The question was at which pressure the mean nearest-neighbour distance of YGaN2 (P-4m2) comes to 2.0596 Å, within 0.0020 Å. I answered it by calculations with rSCAN in GPAW. Runs are possible only at the following settings: 0, 2.5, 5 and 7.5 GPa.

A first run at 0 GPa gave a value of 2.0781 Å. It is known that pressure usually brings the atoms closer together. As the value was too high, the next run used 2.5 GPa, and the result was 2.0663 Å. The last two runs, joined by a straight line, suggest about 3.9 GPa. At 5 GPa, the nearest setting available, the result was 2.0554 Å. Neither 2.5 GPa nor 5 GPa gives a result within the tolerance, although these two settings are neighbours and their results lie on either side of 2.0596 Å. Of the two, 5 GPa comes closest with 2.0554 Å. Interpolating linearly between them would put 2.0596 Å at about 4.0 GPa.